At what pressure does the lattice parameter b of Cd2Ag4GeSnS8 (Pm) reach 7.71 Å, within 0.01 Å? Calculations with PET-MAD-S 1.6 in UPET 0.3.1 answer this question. Runs are possible at 0, 1.5, 3 and 4.5 GPa and at no other setting.

A first calculation at 4.5 GPa gives 7.62 Å.
The current value is too low. Since pressure usually shortens the lattice parameters, the setting should move accordingly. The next run uses 1.5 GPa. Its value is 7.81 Å.
A linear estimate from the last two runs puts the target near 3.1 GPa. We run at 3 GPa, the closest available setting, and obtain 7.71 Å.
This value is close enough to the target of 7.71 Å. No further run is needed.